The target is a minimum direct gap of 5.30 eV, with a tolerance of 0.20 eV. We compute candidates from 12 crystals that contain tellurium one after the other, using GLLB-SC in GPAW 26.7.0. The crystal structures stem from an earlier relaxation with r2SCAN.

Each candidate comes with a known mean atomic mass, as listed here:

```
candidate      structure  mean atomic mass (u)
BaTe           rock salt                132.47
Zn2BeCdTe2Se2       Cmm2                 83.17
Cd2PbTe2Se          Imm2                127.70
ZnCdTeSe             R3m                 96.09
Sc2TeS2             Immm                 56.33
TlBiTe2             R-3m                167.14
K2TeBr6            Fm-3m                 76.14
Ga2TeSe2              P1                 85.00
GaTlTe2           I4/mcm                132.33
ZrTeH2O6             R-3                 31.68
Na2TeO3             Pma2                 36.93
MgCdHgTe3           Imm2                120.02
```

Among crystals that contain tellurium, a higher mean atomic mass has mostly gone together with a smaller minimum direct gap in earlier results, and the search makes use of this.

The first candidate is Cd2PbTe2Se, and its minimum direct gap comes out as 1.96 eV. This is too low, so we take a crystal with a lower mean atomic mass next: Na2TeO3, whose mean atomic mass is 36.93 u. It gives 5.24 eV. This crystal is the one the search looks for, and the search ends after two runs.